Target: a mean nearest-neighbour distance of 2.6747 Å for ZnTe (zinc blende), within 0.0080 Å. The setting varied is share of Zn replaced by Mg, and each run is carried out with PBEsol in VASP 6.6.1. Runs are possible at 0, 25, 50, 75 and 100 % and at no other setting.

At 100 %, the initial run yields 2.7890 Å.

The first run used a setting at the end of the available range, and its result was too high. Only settings on one side therefore remain, and the next to try is 50 %, which gives 2.6801 Å.

This meets the target of 2.6747 Å within the tolerance, which concludes the search.